In this exercise we look for the pressure at which Hf (hcp) has a shortest interatomic distance of 3.089 Å, within 0.003 Å. The calculations are done with PBEsol in the unnamed code. Runs are available only at -2, -1, 0, 1.8, 4.2, 9, 18, 30, 45 and 60 GPa, and no intermediate settings may be used.

We begin at 0 GPa and obtain 3.095 Å. So far the value is too high. Since pressure usually brings the atoms closer together, the next setting should lie on the side that corrects this, and we therefore try 30 GPa, which gives 2.916 Å. The straight line through the two latest runs meets the target at about 1.0 GPa. Taking the nearest available setting, 1.8 GPa, we find 3.079 Å. No available setting meets the tolerance. The target of 3.089 Å lies between the results for the neighbouring settings 0 GPa and 1.8 GPa, but both miss it by too much. Of the two, 0 GPa comes closest, giving 3.095 Å, and a straight-line interpolation between them places the target at about 0.7 GPa.